### PdTe2 (CdI2 type): reaching a target lattice parameter a by varying the pressure

Here I looked for the pressure that gives PdTe2 (CdI2 type) a lattice parameter a of 3.9997 Å, allowing a deviation of 0.0040 Å. All runs used r2SCAN in VASP 6.6.1. One thing to be aware of is that the setting cannot be varied freely. Runs are possible at 0, 2, 4, 6 and 8 GPa and at no other values.

The first run, at 0 GPa, gives 4.0658 Å. The current result is too high, and pressure usually shortens the lattice parameters. Putting those two together, the next setting to try was 4 GPa. It gave 4.0184 Å.

The last two points, joined by a straight line, hit the target at about 5.6 GPa. The nearest setting to that is 6 GPa, which comes out at 3.9975 Å. Since this is within the tolerance, the search is finished, with three runs in total.